Runs with PBE in GPAW 26.7.0 were made to find the biaxial strain in the (001) plane at which GeO2 (P4_12_12) had a volume per atom of 15.49 Å³, within 0.03 Å³. The workflow allowed runs at -1, 0, +1 and +2 % and at no other settings.

A first calculation was made at +1 %. The result was 15.95 Å³.

The current value was too high, and stretching a crystal usually gives it more volume. Accordingly, -1 % was chosen as the next setting. Its run gave 15.48 Å³. With the result within the tolerance around the target of 15.49 Å³, the search was complete after two runs.